## Selecting from crystals of space group R-3m by Debye temperature

This section searches 13 crystals of space group R-3m for a Debye temperature of 145.6 K, within 20.0 K. Each candidate is calculated in turn with SevenNet-0 in SevenNet 0.13.0. The candidates and their known mean atomic mass are listed below.

| candidate | mean atomic mass (u) |
|---|---|
| SrPbF4 | 62 |
| TiCrC2 | 31 |
| Sc3In2N5 | 43 |
| Zn2AlIn3O8 | 45 |
| Au4Ru | 178 |
| Nb2V3Mo | 72 |
| LiBiTe2 | 118 |
| KYF4 | 34 |
| ZrPbN2 | 82 |
| Hf3V2N5 | 71 |
| DyScTe2 | 116 |
| KSbO2 | 48 |
| AgHF2 | 37 |

The choice of candidates is guided by earlier results. For crystals of space group R-3m, those with a higher mean atomic mass mostly have a lower Debye temperature.

A first calculation for Nb2V3Mo yields a Debye temperature of 299.8 K.

Too high a value calls for a higher mean atomic mass. The next candidate is DyScTe2, at 116 u. The result is 192.9 K.

A linear estimate gives about 135 u for the mean atomic mass. Among the remaining crystals, LiBiTe2 at 118 u is nearest. It gives 167.5 K.

This result is too high. A crystal with a higher mean atomic mass is therefore next. This is Au4Ru, with a mean atomic mass of 178 u. It gives 153.7 K.

The tolerance is met. The search ends after four runs.